# Adjusting pressure to reach a target lattice parameter c for HfTiN2 (P4/mmm)

The question is which pressure brings the lattice parameter c of HfTiN2 (P4/mmm) to 4.3776 Å, within 0.0010 Å. It is answered by SCAN calculations carried out with VASP 6.6.1. Runs are available at 0, 2, 4 and 6 GPa and at no intermediate or further settings.

The first run, at 2 GPa, gives 4.3689 Å. It is known that pressure usually shortens the lattice parameters. With the current value too low, this points to 0 GPa as the next setting. The run gave 4.3783 Å. The result is within the tolerance, which ends the search. In total, two runs were needed.